Runs with PBE in the unnamed code are used to pin down the pressure at which the change in volume per atom of NaLaZr2O6 (P4/mmm) equals −8.248 %, to within 0.300 %. The set-up allows 4, 8, 12 and 16 GPa only, so any answer has to come from one of these.

The first run, at 12 GPa, gives −6.465 %.

Too high so far. A second run at 8 GPa is needed to see which way to move. Result: −4.542 %.

A straight line through the last two runs reaches the target at about 15.7 GPa. The nearest setting available is 16 GPa, which gives −8.214 %.

That is near enough to −8.248 %. Search finished after three runs.